Which of the crystals that contain oxygen has the wanted Debye temperature

We have 11 crystals that contain oxygen and want one whose Debye temperature is 331.60 K, plus or minus 10.00 K. One candidate at a time, we calculate it with PBEsol in GPAW 26.7.0.

So before starting, here is the volume per atom of each candidate, as found in earlier calculations.

| candidate | volume per atom (Å³) |
|---|---|
| YInSi2O7 (C2) | 12.482 |
| SnO2 (Pbcn) | 11.871 |
| LuTa2AlO8 (Immm) | 11.564 |
| K2Y2S3O (Pm) | 23.250 |
| CaAl2SnO6 (R-3) | 12.424 |
| Ca4Bi2O (I4/mmm) | 25.879 |
| KYSO (P2/m) | 21.476 |
| TaSbO5 (Pmc2_1) | 13.686 |
| CdO (rock salt) | 12.866 |
| HfGeO4 (P-42_1m) | 10.999 |
| BaSrMo2O8 (I-4) | 15.408 |

The choice is guided by earlier results for crystals that contain oxygen, in which a larger volume per atom mostly came with a lower Debye temperature.

First we calculate Ca4Bi2O. The result is 268.17 K. Too low. We go to a smaller volume per atom and take KYSO, whose volume per atom is 21.476 Å³. That gives 395.12 K. If we draw a straight line through the last two points, the target sits at a volume per atom near 23.679 Å³. The closest remaining candidate is K2Y2S3O, at 23.250 Å³, which gives 335.02 K. That meets the target: K2Y2S3O gives 335.02 K, after three runs in total.